We look for the strain along [111] under uniaxial stress that brings the band gap of ZnTe (zinc blende) to 1.047 eV, within 0.010 eV, calculating each setting with PBE in GPAW. We can only run the calculations at 0, +1, +2 and +3 %.

We start at 0 % and get 1.124 eV. The value from the first run, made at the extreme setting, is too high. With only one direction left, we take +1 % next. The result is 1.072 eV. The last step went the right way but not far enough, so we go further, to +3 %. It gives 0.960 eV. The target lies between the results at +1 % and +3 %, so we run at +2 %, which lies between them. It gives 1.018 eV. The search stops here. The results for +1 % and +2 %, adjacent settings, enclose the target of 1.047 eV, but neither is close enough. We record +1 %, with 1.072 eV, as the closest, and estimate by linear interpolation that the target would be reached at about +1.5 %.